At which biaxial strain in its plane does the minimum direct gap of Hf3SeS5 (single layer) reach 2.617 eV, within 0.005 eV? We answer this with HSE06 calculations in VASP 6.6.1. The crystal structures had been relaxed with PBEsol before these calculations. You can only run the calculation at the following settings: -0.75, 0, +0.75 and +1.5 %.

At 0 %, the first calculation gives 2.585 eV. The result is too low, but a single run cannot tell us which way to move. A second run at +1.5 % gives 2.648 eV. Drawing a straight line through the last two results, we expect the target at about +0.76 %. We run at the closest available setting, +0.75 %, and get 2.619 eV. We are within the tolerance now, so the search stops here after three runs.